The defect formation energy of silicon vacancies in crystals that contain nitrogen and the choice of a crystal

Which of 11 silicon vacancies in crystals that contain nitrogen reaches a defect formation energy of 7.29 eV, within 0.20 eV? Each candidate is calculated in turn with MACE-MPA-0 in MACE 0.3.16. Earlier calculations supply the maximum shift of a host atom of the candidates, which the table below collects.

```
candidate,crystal structure,defect,max. shift of a host atom (Å)
Hf3Si3N8,R3,"Si vacancy, cell of 27 atoms",0.661
Si3Ge3N8,Pm,"Si vacancy (site 3 of 3), cell of 27 atoms",0.238
Si3Ge2SnN8,Pm,"Si vacancy (site 1 of 3), cell of 27 atoms",1.606
Si5GeN8,Pm,"Si vacancy (site 5 of 5), cell of 27 atoms",0.168
HfSi2Ge2SnN8,P1,"Si vacancy (site 2 of 2), cell of 27 atoms",0.600
Si5SnN8,Pm,"Si vacancy (site 2 of 5), cell of 27 atoms",1.535
Ge2SiN4,P2_1/m,"Si vacancy, cell of 27 atoms",0.215
Mg2SiGeN4,I-4,"Si vacancy, cell of 39 atoms",0.215
Zn2SiGeN4,Pc,"Si vacancy, cell of 31 atoms",0.282
MgSiN2,I-42d,"Si vacancy, cell of 31 atoms",0.215
Si2CN4,Aea2,"Si vacancy, cell of 27 atoms",1.241
```

For silicon vacancies in crystals that contain nitrogen, earlier results show that a larger maximum shift of a host atom mostly goes with a lower defect formation energy, and this guides the choice.

For the Si vacancy in Zn2SiGeN4, the first candidate, the defect formation energy comes out as 10.54 eV. Since the result lies above the target, the next candidate should have a larger maximum shift of a host atom. The choice is the Si vacancy in Si2CN4 (1.241 Å), giving 10.24 eV. Since the result is too high, the Si vacancy in Si3Ge2SnN8 is taken next, with its larger maximum shift of a host atom of 1.606 Å. It gives 7.04 eV. Drawn through the last two results, a straight line meets the target at a maximum shift of a host atom of about 1.577 Å. Nearest among those left is the Si vacancy in Si5SnN8, at 1.535 Å. It yields 7.33 eV. With this value inside the tolerance, the search is complete after four runs.